I looked for the strain along [001] under uniaxial stress that brings the volume per atom of Ir (fcc) to 14.294 Å³, within 0.010 Å³, using r2SCAN in the unnamed plane-wave code and trying one setting after another. Runs are possible only at 0, +1.2, +2.4 and +3.6 %, so that is the set of settings to choose from.

I started at 0 % and got 14.213 Å³. Since the value was too low and stretching a crystal usually gives it more volume, the sensible next step was +2.4 %. It gave 14.373 Å³. A linear estimate from the last two runs gives roughly +1.2 %, and since +1.2 % is the nearest available setting, I ran that and obtained 14.291 Å³. Since this lies within the tolerance, the search was complete after three runs.